### Finding the strain along [001] under uniaxial stress that gives FeNi3 (Cu3Au type) its desired mean nearest-neighbour distance

Calculations with optB88-vdW, performed in VASP, are used to locate the strain along [001] under uniaxial stress at which FeNi3 (Cu3Au type) has a mean nearest-neighbour distance of 2.4938 Å, within 0.0006 Å. Calculations are available only at the following settings: 0, +0.5, +1 and +1.5 %.

At 0 %, the starting point, the calculation returns 2.4985 Å. With the extreme setting of the first run giving too high a result, every remaining candidate lay on a single side of it. Of these, +0.5 % was tried next, and the calculation returned 2.4941 Å. This meets the target within the tolerance, and two runs were needed in all.